We look for the biaxial strain in the (10-10) plane at which Mn4HgPb (P-6m2) has a maximum atomic spin moment of 3.632 μB. A result within 0.006 μB of this counts as a match. All runs use revTPSS in VASP 6.6.1. Before these calculations, the crystal structures had been relaxed with PBEsol. It helps to know from the start that runs are possible only at -1.2, 0, +1.2 and +2.4 % and at no setting in between.

Our first calculation is at 0 %, and the result is 3.595 μB. The value is below the target. With only one result, we do not yet know which direction raises it, so we try +2.4 % next and get 3.678 μB. A linear estimate from the last two runs puts the target at about +1.1 %. The nearest setting we can use is +1.2 %, which gives 3.635 μB. We have reached 3.632 μB within the tolerance, and the search ends here.